### A search of crystals of space group P4/nmm that contain nickel for a chosen mean nearest-neighbour distance

Calculations with PET-OMat-S in UPET 0.3.1 are used, one candidate at a time, to find which of 10 crystals of space group P4/nmm that contain nickel reaches a mean nearest-neighbour distance of 2.4815 Å, allowing 0.0100 Å. What is known beforehand is the mean atomic mass of each candidate, as given below.

| candidate | mean atomic mass (u) |
|---|---|
| CoNi | 59 |
| CoNiPt | 104 |
| ZnNiAuPd | 107 |
| NiTc | 78 |
| Nb2NiWMo4 | 102 |
| CoNiSi4 | 38 |
| BaNiS2 | 65 |
| NiIrAs | 109 |
| CaNiGeH | 43 |
| NbNiGe2 | 74 |

Earlier results for crystals of space group P4/nmm that contain nickel show that those with a higher mean atomic mass mostly have a larger mean nearest-neighbour distance, and this guides the choice of candidates. The first candidate is CoNiPt, with a calculated mean nearest-neighbour distance of 2.5198 Å. Since the result lies above the target, the next candidate should have a lower mean atomic mass. The crystal Nb2NiWMo4, with 102 u, gives 2.7242 Å. The rule of thumb fails for Nb2NiWMo4, whose result lies further from the target than before. Evidently the mean atomic mass is not the only factor, and the search proceeds. As the result is too high, the search moves to a lower mean atomic mass and takes CoNi (59 u), which comes out at 2.4766 Å. The value is close enough to the target of 2.4815 Å, so the search ends with this crystal.